Using CP2K 2026.2 at the PBEsol level, we search for the strain along [111] under uniaxial stress that brings the volume per atom of PbSe (rock salt) to 29.204 Å³ within 0.020 Å³. Runs are available at -3.6, -2.4, -1.2 and 0 % and at no intermediate values.

Initially, at 0 %, the value is 29.398 Å³.

Physical reasoning sets the next step: stretching a crystal usually gives it more volume. As the value is too high, the search continues at -2.4 % and obtains 29.192 Å³.

Since this matches the target of 29.204 Å³ within the tolerance, no further runs are needed.